Question: at which share of Te replaced by Se does the lattice parameter a of In2TeS4 (I4/m) reach 7.2012 Å, within 0.0200 Å? Answered with HSE06 calculations in VASP 6.6.1. Only the settings 0, 33.3, 66.7 and 100 % are open for runs.

First run at 0 %: 7.5045 Å. The first run used a setting at one end of the available range, and its value came out too high. Only settings on one side remain, so the next run uses 33.3 %. It gives 7.3886 Å. The last two points put the target near 87 % on a straight line. Run at 100 %, the nearest available, gives 7.1933 Å. That is near enough to 7.2012 Å, so the search ends after three runs.